This entry records a search among 10 crystals of space group P4mm for an effective electron mass of 0.71 mₑ, within 0.07 mₑ. I run PBE+D3(BJ) in VASP for one candidate at a time.

I list the minimum direct gap of each candidate here, as known from earlier calculations.

| candidate | minimum direct gap (eV) |
|---|---|
| MgGeO2 | 2.07 |
| Mg2CdSn3O6 | 0.79 |
| LuScI2O2 | 2.81 |
| ZnSn5O6 | 1.19 |
| Sb2IBrO2 | 1.64 |
| LaBiSe2Cl2 | 1.37 |
| CdPb3O4 | 1.62 |
| ZrCdBr2O2 | 1.34 |
| LuScBr2O2 | 3.82 |
| LuScCl2O2 | 4.24 |

In earlier results for crystals of space group P4mm, the minimum direct gap and the effective electron mass mostly rise together, with a larger minimum direct gap usually meaning a larger effective electron mass. This guides my choice. Starting with CdPb3O4, I obtain an effective electron mass of 0.50 mₑ. To bring the value up I go to a larger minimum direct gap: MgGeO2 at 2.07 eV gives 0.76 mₑ. That matches the target of 0.71 mₑ, so the search ends here after two runs.